# Matching a desired formation energy within crystals that contain calcium

This search goes through 14 crystals that contain calcium to find a formation energy of −1.34 eV/atom within 0.10 eV/atom. The calculations use PET-MAD-S 1.6+D3(BJ) in UPET 0.3.1, one candidate at a time. The table below gives the volume per atom of each candidate. All values come from earlier calculations.

| candidate | structure | volume per atom (Å³) |
|---|---|---|
| CaZrS3 | R32 | 23.51 |
| CaLiP | P-62m | 19.00 |
| BaCaF4 | R-3m | 16.43 |
| Ca2SnPbF8 | P4mm | 14.93 |
| Ca3MgCl8 | C2/m | 26.11 |
| CaPbF4 | R-3m | 15.30 |
| CaF2 | rutile | 15.77 |
| CaPb3I8 | P-3m1 | 41.94 |
| Cs2Ca2BrCl5 | Cmmm | 31.91 |
| BaSrCa2N2Cl2 | R3m | 21.62 |
| Ca3Se2S | P3m1 | 24.86 |
| CaZnAsI | P3m1 | 31.25 |
| SrCa2F6 | Immm | 14.24 |
| Ca2NCl | P-3m1 | 18.71 |

Among crystals that contain calcium, a larger volume per atom mostly goes with a higher formation energy. This is known from earlier results. We use it to choose the next candidate.

The search starts with Cs2Ca2BrCl5, which gives −2.65 eV/atom.

Since the value is too low, CaPb3I8 is taken next for its larger volume per atom of 41.94 Å³. The result is −1.28 eV/atom.

This crystal is the one that was sought. Its value matches the target of −1.34 eV/atom within the tolerance.